This section describes a search among 13 point defects in crystals that contain nitrogen for a substitution energy of 3.91 eV, with a tolerance of 0.20 eV. Calculations are performed with PET-OMAD-S in UPET, one candidate at a time.

For each candidate, the change in volume per atom obtained in earlier calculations is shown below.

| candidate | crystal structure | defect | change in volume (%) |
|---|---|---|---|
| Zr2InN | P6_3/mmc | Ge-doped, cell of 32 atoms | -1.20 |
| Si2CN4 | Aea2 | Sn-doped, cell of 28 atoms | -0.68 |
| ZrHfTiN3 | P3m1 | Nb-doped, cell of 24 atoms | -0.73 |
| Hf2CN | R-3m | W-doped, cell of 28 atoms | -1.17 |
| ZrTi2N3 | Immm | Nb-doped, cell of 30 atoms | -0.88 |
| AlGa2N3 | R3 | Si-doped, cell of 48 atoms | -0.84 |
| Hf5N4 | R-3m | Ti-doped, cell of 36 atoms | -0.85 |
| Zr2Hf2N3 | R3m | Bi-doped, cell of 28 atoms | 2.78 |
| ZrHf2TiN4 | P2/m | Nb-doped, cell of 32 atoms | 0.61 |
| Hf2TiCN2 | I4mm | W-doped, cell of 30 atoms | 0.14 |
| GaAl3N4 | Pm | Zn-doped, cell of 32 atoms | 1.04 |
| MoN | P6_3/mmc | Ti-doped, cell of 32 atoms | -0.35 |
| InAlN2 | Cm | C-doped, cell of 32 atoms | 0.86 |

Among point defects in crystals that contain nitrogen, earlier results show that the substitution energy is mostly higher where the change in volume per atom is larger. The candidates are chosen with this in mind.

As the first candidate, Ti-doped Hf5N4 is calculated, and its substitution energy comes out as 0.10 eV.

This result is below the target, so a crystal with a larger change in volume per atom is taken next: C-doped InAlN2, whose change in volume per atom is 0.86 %. It gives 3.53 eV.

From the last two results, a linear estimate points to a change in volume per atom of roughly 1.05 %. Among those left, Zn-doped GaAl3N4 is closest with 1.04 %. It returns 3.77 eV.

For Zn-doped GaAl3N4, the calculated value of 3.77 eV is sufficiently close to the target, so no further candidates are needed.